## Tuning the strain normal to the plane of B2CS (R3m) by varying the biaxial strain in the (11-20) plane

Using UPET 0.3.1 with PET-MAD-S 1.6, we search for the biaxial strain in the (11-20) plane at which the strain normal to the plane of B2CS (R3m) equals 0.3 % within 0.1 %. The runs are restricted to -2.4, -1.2, +1.2 and +2.4 %, and no other settings can be used.

Starting at −2.4 %, we obtain 0.7 %. The value so far is too high. Since a crystal that is stretched in a plane usually gets thinner across it, the next setting should be +1.2 %, which gives −0.3 %. A linear estimate from the last two runs puts the target at about −1.0 %. The nearest setting we can use is −1.2 %, giving 0.3 %. As this falls within the tolerance, we stop the search, having made three runs in total.